A crystal with a defect formation energy of 1.706 eV within 0.200 eV is sought among 9 indium vacancies. The calculations, performed one candidate at a time, employ MACE-MPA-0 in MACE.

For each candidate, the outward shift of the neighbours has been determined in earlier calculations. These values are collected below.

| candidate | crystal structure | defect | mean outward shift of neighbours (Å) |
|---|---|---|---|
| Al2GaInO6 | R3 | In vacancy, cell of 39 atoms | 0.084 |
| AlGa2In3N6 | P3m1 | In vacancy (site 1 of 3), cell of 35 atoms | 0.080 |
| GaInS2 | – | In vacancy, sheet, cell of 35 atoms | −0.438 |
| AlIn2P3 | P3m1 | In vacancy (site 1 of 2), cell of 23 atoms | −0.244 |
| GaIn4P5 | R3m | In vacancy (site 2 of 4), cell of 29 atoms | −0.226 |
| AlInPt | I-4m2 | In vacancy, +3.6% biaxial strain in the (001) plane, cell of 23 atoms | −0.073 |
| InBO3 | R-3c | In vacancy, cell of 39 atoms | 0.129 |
| InAlN2 | I-42d | In vacancy, cell of 31 atoms | 0.172 |
| AlInAs2 | P-4m2 | In vacancy, −2.4% biaxial strain in the (001) plane, cell of 31 atoms | −0.386 |

The choice of the next candidate is informed by earlier results for indium vacancies, in which the defect formation energy tends to be higher where the outward shift of the neighbours is larger. We begin with the In vacancy in AlIn2P3, for which the defect formation energy comes out as 2.988 eV. With the result too high, the In vacancy in AlInAs2 is selected for its smaller outward shift of the neighbours (−0.386 Å). Its calculated value is 1.763 eV. Its result meets the target of 1.706 eV, so this is the crystal that was looked for.